### A crystal with a set band gap, sought among films that contain scandium

A search is made among 11 films that contain scandium for a band gap of 0.8 eV, within 0.1 eV. One candidate at a time is calculated, with PBEsol in VASP 6.6.1.

The candidates and their mean nearest-neighbour distance, taken from earlier calculations:

```
candidate          crystal structure    film  mean nearest-neighbour distance (Å)
ScGaN2(001)                    Fd-3m   6.5 Å                                 2.13
YScN2(110)                    P4/mmm  11.7 Å                                 2.26
ScAlO3(11-20)                    R3m   6.4 Å                                 1.87
ScInO3(100)                     C2/m  11.5 Å                                 2.05
Sc2Al3InN6(10-10)               P31m   4.9 Å                                 1.90
MgSc(110)                  CsCl type  10.1 Å                                 3.07
YSc2N3(110)                   I4/mmm   4.6 Å                                 2.16
ScBi(001)                  rock salt  15.0 Å                                 2.93
Sc2AlN3(100)                  Cmc2_1   5.3 Å                                 1.97
Sc2GaN3(10-10)                 P-3m1   8.1 Å                                 2.02
Sc4AlN5(010)                    Immm   6.7 Å                                 2.15
```

Among films that contain scandium, a larger mean nearest-neighbour distance has mostly gone with a smaller band gap in earlier results. The choice is guided by this.

1. The first candidate is ScBi(001), with a band gap of 0.0 eV.
2. To bring the result up, YScN2(110) is calculated next, with a smaller mean nearest-neighbour distance of 2.26 Å. It gives 0.0 eV.
3. The value lies below the target. A smaller mean nearest-neighbour distance is therefore sought, and Sc2AlN3(100), at 1.97 Å, gives 0.9 eV.

This crystal meets the target. The search was completed in three runs.